Aim: a crystal among 9 crystals that contain arsenic with a formation energy of -0.110 eV/atom, within 0.010 eV/atom. Method: PBE in Quantum ESPRESSO, one candidate at a time.

For each candidate the volume per atom is available from earlier calculations and is listed here.

\begin{tabular}{lr}
\hline
candidate & volume per atom (Å³) \\
\hline
Al2Ga2SbAs3 (R3m) & 25.2 \\
Ga2AsP (P-4m2) & 22.3 \\
MgSiAs2 (R-3m) & 19.3 \\
Al7Sb3As4 (R3m) & 26.3 \\
In4AsP3 (Cm) & 27.1 \\
Hg2AsBr (P3m1) & 29.2 \\
AlBiAsP (R3m) & 27.8 \\
Ga2In5As3P4 (R3m) & 26.1 \\
LiBeAs (P4/nmm) & 14.5 \\
\hline
\end{tabular}

Guide for the search: among crystals that contain arsenic, earlier results show that a larger volume per atom mostly comes with a higher formation energy. Run 1: Al7Sb3As4, with a formation energy of -0.318 eV/atom. With the result below the target, I go to a larger volume per atom and calculate Hg2AsBr (29.2 Å³). It gives -0.060 eV/atom. A straight line through the last two results puts the target at a volume per atom of about 28.6 Å³. Among the remaining candidates, AlBiAsP comes nearest (27.8 Å³). It gives -0.108 eV/atom. The result is close enough to -0.110 eV/atom, so this crystal is my answer.